**Band gap screening of crystals with the rock-salt structure against a target value**

The aim is to find which of 15 crystals with the rock-salt structure has a band gap of 2.2 eV, to within 0.2 eV. The band gap is calculated for one candidate at a time with PBE0@PBE in GPAW. Each structure had already been relaxed with PBEsol, and these calculations were performed on the resulting geometries. The search is guided by the mean atomic mass, which is already known for all candidates:

| candidate | mean atomic mass (u) |
|---|---|
| LiI | 67 |
| CaTe | 84 |
| CsH | 67 |
| LiH | 4 |
| SrTe | 108 |
| AgCl | 72 |
| NaH | 12 |
| MgS | 28 |
| CaSe | 60 |
| AgI | 117 |
| NaF | 21 |
| PbS | 120 |
| KH | 20 |
| RbI | 106 |
| BaO | 77 |

For crystals with the rock-salt structure, previous results indicate that the band gap is mostly smaller where the mean atomic mass is higher, and the search makes use of this.

KH is taken first, and its band gap is 5.2 eV.

The result lies above the target. The next choice, CaTe, has a higher mean atomic mass of 84 u and gives 3.0 eV.

With the value above the target, a candidate with a higher mean atomic mass is needed, and RbI (106 u) gives 5.6 eV.

With RbI the value drifted away from the target instead of approaching it. This indicates that the mean atomic mass is not the whole story, and the search continues. Since the result is above the target, PbS is chosen next for its higher mean atomic mass of 120 u. Its result is 1.4 eV.

Drawing a straight line through the two latest results gives a mean atomic mass of about 117 u. AgI, with 117 u, is the nearest of those remaining and gives 2.2 eV.

This is the crystal that was sought, and the search ends here.